# Selection of a crystal from crystals that contain iridium by its density

Among 13 crystals that contain iridium, one with a density of 18.81 g/cm³ (within 0.40 g/cm³) is sought. Candidates are calculated one after the other with PET-OMat-S in UPET 0.3.1.

The mean atomic mass is already known for every candidate and is listed below.

| candidate | mean atomic mass (u) |
|---|---|
| ZrCo5IrGe6 (Cmm2) | 78.0 |
| IrRu3 (P-6m2) | 123.9 |
| Fe2Ni2PdIr3 (Pmm2) | 114.0 |
| RhIr (Pmmn) | 147.6 |
| IrRu3Si4 (Pm) | 76.0 |
| Al3Ir (R-3m) | 68.3 |
| Al2CoIr (P4/mmm) | 76.3 |
| PtIrSi2 (Pmc2_1) | 110.9 |
| Ni3IrSi4 (R3) | 60.1 |
| VIr (Cmmm) | 121.6 |
| LaMn2Ir2As12 (C2/m) | 90.1 |
| CuIr3 (Cu3Au type) | 160.1 |
| NiIr2Si6 (I4/mmm) | 68.0 |

Since earlier results for crystals that contain iridium show that a higher density is mostly found together with a higher mean atomic mass, the candidates were chosen accordingly.

The search begins with Fe2Ni2PdIr3. Its density comes out as 14.45 g/cm³.

As the result is below the target, RhIr was chosen next for its higher mean atomic mass (147.6 u). This gives 17.19 g/cm³.

Too low a value is obtained, so the search moves to a higher mean atomic mass. CuIr3, at 160.1 u, gives 18.84 g/cm³.

This crystal meets the tolerance and is the one that was looked for.